Calculations with PET-OMAD-S in UPET were used to find, among 12 crystals of space group P3m1, one whose Debye temperature is 649.5 K, within 20.0 K. One candidate was calculated at a time.

The candidates are listed below together with their mean atomic mass, known from before.

| candidate | mean atomic mass (u) |
|---|---|
| Ti3AlN4 | 28.3 |
| AlGaSbAs | 73.3 |
| CuAuSnBi | 147.1 |
| Zn3CdO4 | 46.6 |
| ScGaInN3 | 45.3 |
| BeGeBi2 | 124.9 |
| Al2Ga3InN6 | 38.5 |
| CdZnS2 | 60.5 |
| ZnCd2TeSe2 | 96.0 |
| HfTiNbN3 | 60.2 |
| In3As2P | 87.5 |
| Cd4Hg2Se5S | 106.5 |

Earlier results for crystals of space group P3m1 show that those with a higher mean atomic mass mostly have a lower Debye temperature, and this was used to guide the choice of candidates.

The first calculation was done for CuAuSnBi and gave a Debye temperature of 175.1 K. To bring the result up, HfTiNbN3 was taken next, as its mean atomic mass of 60.2 u is lower. It gave 584.6 K. A linear estimate from the last two results places the target at a mean atomic mass of about 46.4 u. The nearest remaining candidate is Zn3CdO4, at 46.6 u, which gave 326.1 K. The result for Zn3CdO4 moved away from the target, against the rule of thumb, so the mean atomic mass is not all that counts. The search was continued. To bring the result up, Ti3AlN4 was taken next, as its mean atomic mass of 28.3 u is lower. It gave 647.2 K. This crystal is therefore the one that was looked for, and the search was ended there.